**A search of crystals that contain zirconium by mean nearest-neighbour distance**

Among 10 crystals that contain zirconium, I searched for one with a mean nearest-neighbour distance of 1.962 Å, within 0.009 Å. The calculations used PET-OMAD-S+D3(BJ) in UPET 0.3.1, one candidate per run.

The mean atomic mass is already known for each candidate. Here it is:

\begin{tabular}{lrr}
\hline
candidate & structure & mean atomic mass (u) \\
\hline
ZrPbN2 & P3m1 & 81.61 \\
ZrTiO4 & Cmmm & 33.85 \\
BaSrZrTiO6 & Pmm2 & 46.00 \\
ZrHf2TiO8 & Pmm2 & 52.01 \\
BaZrB2O6 & R-3 & 34.62 \\
Zr2HfTiO8 & Cmm2 & 44.73 \\
ZrSi3C4 & R3m & 27.94 \\
ZrHf3Pb4S12 & Pm & 92.01 \\
ZrSiC2 & R3m & 35.83 \\
La2Zr2O7 & Fd-3m & 52.02 \\
\hline
\end{tabular}

Among crystals that contain zirconium, a higher mean atomic mass mostly goes with a larger mean nearest-neighbour distance. That is what earlier results show. It guided my choice here.

1. The first candidate is BaZrB2O6. Its mean nearest-neighbour distance comes out as 1.581 Å.
2. The result is below the target. I moved to a crystal with a higher mean atomic mass, La2Zr2O7 with 52.02 u. It comes out at 2.142 Å.
3. A straight line through the last two results puts the target at a mean atomic mass of about 46.44 u. BaSrZrTiO6 comes nearest among those left, at 46.00 u. It gives 2.129 Å.
4. The value is too high. Next came ZrSiC2, with a lower mean atomic mass of 35.83 u. That gives 1.959 Å.

So this is the crystal that meets 1.962 Å.